At what biaxial strain in the (001) plane does In3As2P (Pmm2) reach a mean nearest-neighbour distance of 2.589 Å, within 0.002 Å? To find out, I run calculations with r2SCAN in the unnamed plane-wave code. For reference, the settings that can be run are -2, -1, 0, +1 and +2 %. Values in between cannot be computed directly.

The first run, at 0 %, gives 2.598 Å. So far the result is too high. It is known that stretching a crystal usually moves its atoms apart. That points to −1 % as the next setting, and it gives 2.590 Å. This lies within the tolerance of the target, so the search ends here.